Setting the minimum direct gap of GeC (wurtzite) by adjusting the thickness of a hydrogen-capped film with (10-10) faces

This page records a search for the thickness of a hydrogen-capped film with (10-10) faces at which the minimum direct gap of GeC (wurtzite) comes to 2.59 eV, with a tolerance of 0.03 eV. All runs use LDA in SIESTA 5.4.2. Structures were not relaxed in these runs but taken from a prior relaxation with PBEsol. We can run calculations at 5.6, 8.4, 11.2 and 14 Å and at no other settings.

At 5.6 Å, the first value obtained is 3.02 eV. The first setting tried sits at the edge of the range, and the result was too high. Only settings on one side are left to try. 11.2 Å comes next and yields 2.59 eV. That is close enough to the target of 2.59 eV, and the search stops after two runs.